The question for this entry: at which share of Zr replaced by Sc does the density of ZrN (rock salt) reach 5.33 g/cm³, within 0.10 g/cm³? We answer it with PET-OMat-S calculations in UPET 0.3.1. The setup allows runs at 0, 33.3, 66.7 and 100 % and at nothing in between.

Our first setting is 100 %. It gives 4.25 g/cm³. Because the first run already used an extreme setting and its value was too low, the search can only move in one direction. We tried 66.7 % next, which gives 5.27 g/cm³. Target reached: 66.7 % gives 5.27 g/cm³, close enough to 5.33 g/cm³.